**Screening crystals that contain mercury by elastic constant C12**

We look for an elastic constant C12 of 42.56 GPa, within 2.00 GPa, among 13 crystals that contain mercury. The candidates are calculated one after the other with PET-OMAD-S, run in UPET.

The volume per atom of each candidate has been calculated before. These results are collected below.

| candidate | structure | volume per atom (Å³) |
|---|---|---|
| CdHgS2 | P-4m2 | 25.01 |
| Zn3HgTe2S2 | P3m1 | 24.84 |
| Hg5Se4S | R3m | 28.11 |
| HgAs2O6 | P-31m | 11.70 |
| MgZnHgTe3 | P3m1 | 31.92 |
| ZnCd2HgSe4 | P-4m2 | 26.76 |
| HgSnAsN | P3m1 | 22.11 |
| MgHgTe2 | I-42d | 33.95 |
| Li4HgRh2Si | R3m | 13.41 |
| HgZnTe2 | P-4m2 | 31.16 |
| MgHgSe2 | P-4m2 | 27.40 |
| BaHgO2 | R-3m | 23.48 |
| CdHg2Te3 | I-4m2 | 34.52 |

For crystals that contain mercury, earlier results suggest a pattern. Where the volume per atom is larger, the elastic constant C12 is mostly lower. We let this guide the search.

We begin with MgZnHgTe3. Its elastic constant C12 comes out as 30.34 GPa. Too low. To bring the value up, we move to a smaller volume per atom. The next candidate is Hg5Se4S with 28.11 Å³, and it gives 41.34 GPa. The result lies within the tolerance, so we have found the crystal we wanted after two runs.